Among 15 crystals of space group F-43m that contain oxygen, one is sought whose Young's modulus lies within 9.00 GPa of 198.47 GPa. The Young's modulus is obtained candidate by candidate from PBEsol calculations in VASP 6.6.1.

Values of the formation energy from earlier calculations are given for each candidate in the table below.

```
candidate   formation energy (eV/atom)
ZnGa4CdO8                        -1.80
Mg4SiSnO8                        -2.59
BaTaSbO6                         -2.45
HfGeO4                           -2.52
ZnSO4                            -1.45
MgIn4CdO8                        -1.74
TiCO4                            -2.06
MgZnIn4O8                        -1.79
Mg4TiSnO8                        -2.67
KBaNbPbO6                        -2.24
Li6PIO5                          -2.18
Mg4SiPbO8                        -2.40
Mg4SiGeO8                        -2.66
MgGa4CdO8                        -1.98
BaSrZrPdO6                       -2.50
```

Among crystals of space group F-43m that contain oxygen, a higher formation energy has mostly gone with a lower Young's modulus in earlier results, and the choice is guided by this.

The first calculation, for Mg4SiGeO8, yields 271.77 GPa.

The result exceeds the target. The next candidate is therefore KBaNbPbO6, whose formation energy is higher at -2.24 eV/atom, and it yields 206.71 GPa.

With the target of 198.47 GPa met within the tolerance, the search ends here, after two runs, with this crystal.